The aim is to find the strain along [001] under uniaxial stress at which ZnSe (zinc blende) has a density of 5.294 g/cm³, to within 0.004 g/cm³. Each run uses r2SCAN in the unnamed plane-wave code. Results can be obtained at -3, -1.5, 0, +1.5 and +3 %, but not at intermediate settings.

The search begins at 0 %, which gives 5.273 g/cm³.

So far the result is too low. It is known that stretching a crystal usually lowers its density. The search therefore moves to -3 %, which gives 5.314 g/cm³.

A linear estimate from the last two results puts the target near -1.5 %. The closest setting available, -1.5 %, gives 5.293 g/cm³.

With the target at 5.294 g/cm³, the result falls within the tolerance. The search therefore stops.